Candidates: 9 crystals of four elements. Wanted: a band gap of 4.8 eV, allowing 0.1 eV. Each is calculated in turn with mBJ in VASP 6.6.1. All crystal structures had first been relaxed with PBEsol. The table gives the mean atomic mass of every candidate, already known before the search.

| candidate | structure | mean atomic mass (u) |
|---|---|---|
| YScAl4N6 | Pm | 27.15 |
| Zn2BeSeS2 | P3m1 | 47.14 |
| ZrHf2TiO8 | Pm | 52.01 |
| SiGeSn2O8 | C2 | 38.84 |
| GaInHgTe4 | I-4 | 127.93 |
| Mg2SiSnN4 | I-4 | 31.43 |
| Al5GaSb4P2 | Cm | 62.80 |
| Sr3ZrHfO7 | I4mm | 53.71 |
| LiInH2F2 | R3m | 26.96 |

In earlier results for crystals of four elements, a smaller band gap was mostly found together with a higher mean atomic mass. This steers the choice.

1. First candidate: Al5GaSb4P2, band gap 1.1 eV.
2. The value is too low, so the next pick has a lower mean atomic mass. LiInH2F2, with 26.96 u, gives 4.9 eV.

This is the crystal sought (target 4.8 eV). Search stopped after two runs.